# Finding the biaxial strain in the (0001) plane that gives AlGaO3 (R3c) a target band gap

The task is to find the biaxial strain in the (0001) plane at which AlGaO3 (R3c) has a band gap of 3.8 eV, to within 0.1 eV. The calculations use LDA in the unnamed code. We can only run the calculation at the following settings: 0, +1.2, +2.4 and +3.6 %.

The starting run at 0 % comes out at 4.2 eV. With the first run at one end of the range giving too high a value, the search can only continue toward the other end. The next step is +1.2 %, which yields 4.0 eV. A straight line through the last two runs reaches the target at about +2.4 %. The nearest setting available is +2.4 %, and it gives 3.8 eV. That is within the tolerance, and the search ends here.